Which of 8 single layers has an in-plane Young's modulus of 33.45 N/m, within 3.00 N/m? To answer this, I calculated the in-plane Young's modulus of one candidate after another with r2SCAN in the unnamed code. Earlier calculations provide the mean nearest-neighbour distance for each candidate, as listed in the following table.

| candidate | mean nearest-neighbour distance (Å) |
|---|---|
| BN | 1.4434 |
| HfSe2 | 2.6752 |
| GaInTeS | 2.5780 |
| Al2TeSe | 2.5540 |
| ZrHf2Se3S3 | 2.5889 |
| WTeSe | 2.6059 |
| CdBr2 | 2.7936 |
| TiS3 | 2.2449 |

In earlier results for single layers, the ones whose mean nearest-neighbour distance is larger mostly have an in-plane Young's modulus that is lower. This trend, which I apply only within single layers, guided the choice. The in-plane Young's modulus of BN, the first candidate, is 290.72 N/m. To bring the result down, I turned to CdBr2, which has a larger mean nearest-neighbour distance of 2.7936 Å. Its result is 26.35 N/m. A linear estimate from the last two points gives a mean nearest-neighbour distance of about 2.7573 Å, so I chose HfSe2, whose mean nearest-neighbour distance of 2.6752 Å is the nearest among the remaining candidates. This gives 73.55 N/m. Based on the results so far and the rule that guided the search, the crystal I was looking for should have a mean nearest-neighbour distance between 2.6752 Å and 2.7936 Å. None of the candidates I had not yet tried falls in that range, so I ended the search after three runs. The closest result was that of CdBr2, with 26.35 N/m.